Using r2SCAN+D3(BJ)-ATM in the unnamed code, we calculate the density of 11 crystals that contain nitrogen one by one until we find a value within 0.20 g/cm³ of 8.54 g/cm³.

The candidates and their known mean atomic mass are listed below.

```
candidate               mean atomic mass (u)
RuWN2 (P3m1)                              78
Zr2CN (P4/mmm)                            52
ScInN2 (P3m1)                             47
Al2InP2N (P3m1)                           41
ZnH10C10Br4N2 (P2_1/c)                    20
Ti4BrN4Cl3 (Fmm2)                         36
Sc3InN4 (Pmm2)                            38
Ge3Sn3N8 (R-3m)                           49
Hf3Ge3N8 (Imm2)                           62
MgGeN2 (Pna2_1)                           31
Sc4InN5 (I4/mmm)                          36
```

Earlier results for crystals that contain nitrogen show that those with a higher mean atomic mass mostly have a higher density. We use this to guide the choice of the next candidate.

First up is Sc3InN4, with a calculated density of 4.66 g/cm³.

That is below the target, so the next candidate should have a higher mean atomic mass: Hf3Ge3N8, whose mean atomic mass is 62 u. It gives 8.62 g/cm³.

This crystal meets the target of 8.54 g/cm³ within the tolerance, so it is the one we were looking for, found after two runs.